Here is the question. At which pressure does the mean nearest-neighbour distance of Cd5HgSe6 (P-3m1) reach 2.800 Å, within 0.001 Å? We answer it with PBEsol calculations in GPAW. Nothing between the listed points is computed. The available settings are 0, 0.5, 1 and 2 GPa.

Start with 0 GPa. The value comes out at 2.813 Å. Right now we are too high. From physics, pressure usually brings the atoms closer together. So the next run should use 0.5 GPa. That run gives 2.807 Å. Draw a straight line through the last two runs. It hits the target at about 1.08 GPa. The nearest setting we can use is 1 GPa, and it gives 2.800 Å. This is close enough to 2.800 Å. We are done, after three runs.